The question was which of 9 crystals of space group R3 has a band gap of 0.341 eV, within 0.070 eV. We calculated the band gap for one candidate at a time with LDA in GPAW. Before these calculations, all structures had already been relaxed with r2SCAN+rVV10. The table below gives the known mean atomic mass of each candidate.

```json
[
  {"candidate": "Ni2Bi2Se3S3", "mean atomic mass (u)": 86.84},
  {"candidate": "PtIClO8", "mean atomic mass (u)": 44.13},
  {"candidate": "SnPb3O6", "mean atomic mass (u)": 83.63},
  {"candidate": "NiIClO8", "mean atomic mass (u)": 31.73},
  {"candidate": "Si3SnO6", "mean atomic mass (u)": 29.90},
  {"candidate": "Mn2P2Se3S3", "mean atomic mass (u)": 50.49},
  {"candidate": "Ni2As2Se3S3", "mean atomic mass (u)": 60.03},
  {"candidate": "Ge3SnO6", "mean atomic mass (u)": 43.26},
  {"candidate": "Ni2Sb2Se3S3", "mean atomic mass (u)": 69.40}
]
```

The choice followed earlier results for crystals of space group R3, in which a higher mean atomic mass was mostly accompanied by a smaller band gap.

First calculated was Ni2As2Se3S3, with a band gap of 0.000 eV. Since the result was too low, we chose PtIClO8, with a lower mean atomic mass (44.13 u). Its result was 0.302 eV. This was the crystal we were looking for, so the search ended after two runs.